# Screening crystals that contain indium for a desired formation energy

Which of 8 crystals that contain indium has a formation energy of −2.424 eV/atom, within a tolerance of 0.090 eV/atom? To answer this, the formation energy of individual candidates is calculated in turn with TM in VASP.

The volume per atom of each candidate is known from earlier calculations and is listed in the following table.

```
candidate     structure  volume per atom (Å³)
Zn2InCuS4         I-42m                20.113
InNiBi     half-Heusler                21.138
V2In             I4/mmm                15.744
TaNbIn2O8            P2                12.191
LiInO2             R-3m                10.858
TaInO4             P2/c                12.212
LiInSe2            R-3m                20.962
InAs           wurtzite                28.090
```

The choice of candidates draws on earlier results for crystals that contain indium, which indicate that a larger volume per atom mostly goes together with a higher formation energy. As the first candidate, V2In is calculated, yielding a formation energy of −0.019 eV/atom. The result is above the target, which points to a crystal with a smaller volume per atom. For TaNbIn2O8, with a volume per atom of 12.191 Å³, the value obtained is −2.410 eV/atom. As this value is within the tolerance of the target, the search is concluded, and this crystal is the one sought.